Tuning the Fermi velocity of NaSb (P4/mmm) by biaxial strain in the (001) plane

At which biaxial strain in the (001) plane does the Fermi velocity of NaSb (P4/mmm) come to 11.325 ×10⁵ m/s, within 0.030 ×10⁵ m/s? We answer this with WC calculations in FLEUR. All structures used here were relaxed beforehand with PBEsol. Calculations are available only at -1, 0, +1 and +2 %.

The first run, at 0 %, gives 11.719 ×10⁵ m/s. This is above the target, and a single run does not show which way to move, so a second run is made at -1 %. It gives 11.964 ×10⁵ m/s. Drawing a straight line through the last two results gives about +1.6 % for the target. At +2 %, the nearest setting available, the result is 11.323 ×10⁵ m/s. With this, the search for 11.325 ×10⁵ m/s is complete after three runs.